The objective was a mean nearest-neighbour distance of 2.377 Å (tolerance 0.003 Å) for TaBe2 (cubic Laves), adjusted through the pressure. Runs were done in UPET with PET-OMAD-S. Only the settings 0, 3, 6, 9 and 12 GPa were available for runs.

A first calculation at 0 GPa returned 2.423 Å. It was known that pressure usually brings the atoms closer together. As the current value was too high, the search moved to 3 GPa, which gave 2.407 Å.

By linear estimate from the two latest runs, the target lay near 8.6 GPa. The next run used 9 GPa and gave 2.379 Å. This satisfied the target value, 2.377 Å, within the tolerance. The search was stopped after three runs.